The task is to find the pressure at which Pb4TeSeS2 (Pmm2) has a lattice parameter b of 4.43 Å, allowing a deviation of 0.01 Å. To do so, we perform calculations with rev-vdW-DF2 in VASP. In the present case, a calculation can be run at 0, 1, 2 and 4 GPa only.

The first run, at 0 GPa, gives 4.48 Å. Our result is too high, and we use what is known to decide the next step. As pressure usually shortens the lattice parameters, the appropriate setting is 1 GPa. With it we obtain 4.47 Å. The last two runs define a straight line, which crosses the target at approximately 5.0 GPa. At the nearest available setting, 4 GPa, we obtain 4.43 Å. With this result the target is met within the tolerance. In total the search required three runs.